This entry documents a search for the pressure at which BiSbTe3 (R3m) attains a density of 7.8 g/cm³ (tolerance 0.1 g/cm³), using PET-MAD-S 1.6 in UPET. Results exist for the settings 0, 2, 4 and 6 GPa only. Intermediate settings were not computed.

The first run, at 6 GPa, gives 8.1 g/cm³. As pressure raises the density, and the value obtained so far was too high, the search continued with 4 GPa. The result was 7.8 g/cm³. This value lies within the tolerance of the target, and the search stops after two runs.